Here we look for a pressure that brings the mean nearest-neighbour distance of KCdI3 (cubic perovskite) to 3.0914 Å. The tolerance is 0.0100 Å. The runs use CHGNet 0.3.0 in the chgnet package. The calculations can be done at 0, 2, 4, 6 and 8 GPa. No other settings are available.

Our first setting is 0 GPa. It gives 3.2497 Å. The last value was too high. Since pressure usually brings the atoms closer together, the right move is toward 4 GPa. The result there is 3.0892 Å. Good, that is within the tolerance. No more runs are needed. If we interpolate between the runs, the value hits exactly 3.0914 Å at about 3.95 GPa.